We looked for an effective electron mass of 0.332 mₑ, within 0.020 mₑ, among 9 crystals that contain arsenic. One candidate at a time was calculated with HSE06 in VASP. For each candidate, the minimum direct gap has been calculated previously. The values are collected below.

```
candidate              minimum direct gap (eV)
In2AgAsSe2 (I-4m2)                        0.57
CaInAsO (P6_3mc)                          1.59
CsZnAs (P-6m2)                            1.13
TiIrAs (half-Heusler)                     1.71
Al2SbAs (P3m1)                            0.99
SrMg2AsP (P3m1)                           2.64
Sc6AsN5 (P31m)                            2.76
Ba2TaAsO6 (Fm-3m)                         3.34
InAsF6 (R-3)                              5.18
```

The search is guided by a trend seen in earlier results for crystals that contain arsenic. In these, a larger minimum direct gap is mostly accompanied by a larger effective electron mass.

For the first candidate, CaInAsO, the effective electron mass came out as 0.170 mₑ. The value was too low. The next candidate, SrMg2AsP, has a larger minimum direct gap of 2.64 eV, and it gave 0.368 mₑ. To lower the result, the next candidate needed a smaller minimum direct gap. TiIrAs, with 1.71 eV, gave 0.322 mₑ. It is therefore the crystal that was looked for. The search required three runs.